The question is at which biaxial strain in the (100) plane the volume per atom of Cs2CdPbBr6 (P4/mmm) reaches 39.008 Å³, within 0.100 Å³. I answer it with PET-MAD-S 1.6 calculations in UPET. The available runs cover -1.5, 0, +1.5 and +3 %, with nothing in between.

I start at +3 % and get 39.966 Å³. The value so far is too high. Since stretching a crystal usually gives it more volume, I move to 0 %, which gives 38.091 Å³. From the last two runs, a linear estimate gives about +1.5 %. The nearest available setting is +1.5 %, and there I get 39.016 Å³. This lies within the tolerance, so I stop the search.